# Choosing the pressure that gives KBr (rock salt) a wanted volume per atom

At which pressure does the volume per atom of KBr (rock salt) come to 32.300 Å³, within 0.300 Å³? This is answered with calculations in Quantum ESPRESSO, using PBEsol. We can run calculations at the following settings only: 0, 1.5, 3 and 6 GPa.

The first setting tried is 0 GPa. The calculation gives 34.758 Å³. The last value was too high. It is known that pressure lowers the volume per atom. We therefore try 1.5 GPa. With this setting the result is 32.190 Å³. This is within the tolerance of the target. The search stops here.